# Reaching a set band gap in ZnCd3S4 (P-43m) by adjusting the pressure

Which pressure brings the band gap of ZnCd3S4 (P-43m) to 1.50 eV, give or take 0.01 eV? The answer comes from PBE calculations in FLEUR MaX-R8.1. Before these calculations, the crystal structures had been relaxed with LDA. At present, the runs are limited to 0, 1.5, 3, 4.5 and 6 GPa.

The search opens with a run at 6 GPa, which gives 1.60 eV. Starting from an end of the range produced a value that was too high, so all remaining candidates lie on one side. Next in line is 3 GPa, with a result of 1.52 eV. Moving the same way, only further, the next run is at 1.5 GPa and gives 1.47 eV. No setting meets the tolerance. The target of 1.50 eV lies between the results for 1.5 GPa and 3 GPa, which are neighbouring settings, but neither is close enough. The closer one is 3 GPa, with 1.52 eV. A straight line between the two results reaches the target at about 2.4 GPa.